Here we search for the strain along [001] under uniaxial stress that brings the density of BaBiO3 (C2/m) to 7.943 g/cm³, to within 0.006 g/cm³. Each trial is a calculation with LDA in SIESTA. Only 0, +1.5, +3 and +4.5 % are available as settings for the runs, and any answer must be chosen from among them.

At +1.5 %, the starting point of the search, the result is 7.980 g/cm³. Because the current value is too high, we need to push it the other way. Here a basic physical fact helps: stretching a crystal usually lowers its density. Following it, we choose +4.5 % and obtain 7.894 g/cm³.

From a linear estimate based on the latest two runs, the target should be reached at about +2.8 %. We choose +3 % as the nearest setting and obtain 7.939 g/cm³. That result is close enough to the target, 7.943 g/cm³, and the search ends after three runs.